Choice of thickness of a film with (100) faces for a set surface energy of GaAlN2 (Pca2_1)

The question is at which thickness of a film with (100) faces the surface energy of GaAlN2 (Pca2_1) reaches 1.844 J/m², within 0.002 J/m². Calculations with PBE in VASP 6.6.1 answer it. The permitted settings are 5.5, 8.2, 11 and 13.7 Å. Runs at other settings are not possible.

Run one is at 5.5 Å. It gives 1.679 J/m². The opening run used the extreme setting at one end. Its value lay below the target. The remaining candidates all lie on one side of it. Of these, 8.2 Å comes next. It yields 1.819 J/m².

The last step fell short. Going on to 11 Å gives 1.843 J/m². The tolerance is met. The search is complete after three runs.